### Search for a wanted formation energy among crystals of space group Pnma that contain germanium

Among 10 crystals of space group Pnma that contain germanium, the task is to find one with a formation energy of -0.220 eV/atom, within 0.020 eV/atom. The formation energy is calculated with PET-OMat-S in UPET 0.3.1, one candidate at a time. The table below lists the mean nearest-neighbour distance of every candidate, taken from earlier calculations.

```
candidate,mean nearest-neighbour distance (Å)
IrGe,2.5057
NiGe,2.3578
Pt2Ge3,2.5240
Ca2Ge,3.0503
CoGe,2.3481
PdGe,2.5179
LaGe,2.9363
CsGeBr3,2.9415
PtGe,2.5138
RhGe,2.4824
```

Among crystals of space group Pnma that contain germanium, a larger mean nearest-neighbour distance has mostly gone together with a lower formation energy in earlier results, and the search uses this to choose the next candidate. The first candidate is PdGe, and its formation energy comes out at -0.449 eV/atom. Since the value is too low, the next choice is CoGe, with a smaller mean nearest-neighbour distance of 2.3481 Å. The result is -0.209 eV/atom. This is the crystal the search was looking for.